At which share of Se replaced by S does the band gap of GeSe (single layer) come to 1.78 eV, within 0.03 eV? Calculations with HSEsol in VASP answer the question. The calculations start from structures already relaxed with PBEsol. For this question, the data set offers runs at 0, 25, 50, 75 and 100 % and nowhere else.

We start at 75 % and obtain 1.66 eV. Too low, but one run leaves the direction unknown. We therefore run at 25 %, which yields 1.40 eV.

The last two runs, joined by a straight line, point to about 98 %. The closest available setting, 100 %, gives 1.80 eV. With this result inside the tolerance, the search is complete.